PET-OMat-S calculations in UPET, one candidate at a time, are used to find which of 11 crystals that contain zirconium reaches a longitudinal speed of sound of 5.7 km/s within 0.1 km/s.

Each candidate's mean atomic mass is available beforehand:

\begin{tabular}{lrr}
\hline
candidate & structure & mean atomic mass (u) \\
\hline
Zr2Hf2TiN5 & R-3m & 65.73 \\
ZrTiVSi6 & P2 & 39.84 \\
NaZrS2 & R3m & 44.58 \\
Zr2VW3Si3 & Amm2 & 96.57 \\
Zr2WMo3N6 & P3m1 & 61.52 \\
LiZrSiP & P4/nmm & 39.31 \\
ZrTa2N3 & P-6m2 & 82.52 \\
ZrHfNbN3 & P3m1 & 67.44 \\
ZrTi2CrC4 & C2/m & 35.87 \\
ZrNb2CN2 & P3m1 & 52.84 \\
ZrWMo2N4 & P-3m1 & 65.37 \\
\hline
\end{tabular}

Earlier results show that crystals that contain zirconium with a higher mean atomic mass mostly have a lower longitudinal speed of sound. The selection follows this trend. ZrHfNbN3 is tried first, with a longitudinal speed of sound of 6.6 km/s. The value is too high. ZrTa2N3, with a higher mean atomic mass (82.52 u), gives 6.1 km/s. The linear estimate is a mean atomic mass of about 94.58 u. Zr2VW3Si3, whose mean atomic mass is 96.57 u, comes nearest and gives 5.7 km/s. This crystal fulfils the requirement, and the search is complete after three runs.